## Screening crystals that contain aluminium for a chosen value of volume per atom

This entry records a search among 12 crystals that contain aluminium for a volume per atom of 26.236 Å³, within 0.600 Å³. I run MACE-MPA-0 in MACE 0.3.16 for one candidate at a time. Below are the candidates with their known mean atomic mass.

| candidate | structure | mean atomic mass (u) |
|---|---|---|
| Al3FeCo4 | P4/mmm | 47 |
| Al4BiSb3 | Pmm2 | 85 |
| LuAl3 | Cu3Au type | 64 |
| AlGa2In2As5 | Cm | 77 |
| La3Al2RuO9 | P4/mmm | 48 |
| AlGaB2N4 | Cm | 22 |
| AlFe3Co | Cm | 51 |
| Al3SbAs2 | Imm2 | 59 |
| La2AlBiO6 | P-6m2 | 61 |
| Ti2Al5Ru | P4/mmm | 41 |
| TiAlCoIr | Pmmm | 82 |
| TiNbAl6 | P4/mmm | 38 |

Earlier results for crystals that contain aluminium show that those with a higher mean atomic mass mostly have a larger volume per atom. I use this to guide the choice.

The first run, on AlFe3Co, gives 12.007 Å³. The result is too low. Next is Al4BiSb3, whose mean atomic mass is higher at 85 u, and it gives 30.667 Å³. Drawing a straight line through the two most recent results, the target corresponds to a mean atomic mass of roughly 77 u. Of the candidates left, AlGa2In2As5 (77 u) is nearest, and its result is 25.905 Å³. That matches the target of 26.236 Å³, so the search ends here after three runs.